For BaAg2GeS4 (I-42m), the pressure is to be found at which the width of the top valence band comes to 1.70 eV ± 0.03 eV. Each setting is calculated with PBEsol in the unnamed plane-wave code. Calculations are available only at the following settings: -2, -1, 0, 0.3, 0.7, 1.5, 3, 5, 7.5 and 10 GPa.

The first run, at 0 GPa, gives 1.42 eV.

The value lies below the target, and a single point does not tell the direction, so we try -2 GPa next and obtain 1.25 eV.

Assuming a straight-line dependence through the last two runs, the target would be met at about 3.29 GPa. At 3 GPa, the nearest available setting, the result is 1.61 eV.

From the last two results a linear estimate of 4.25 GPa follows. The nearest available setting to this is 5 GPa, which gives 1.71 eV.

This is within tolerance: 5 GPa gives 1.71 eV, close enough to 1.70 eV. That concludes the search after four runs.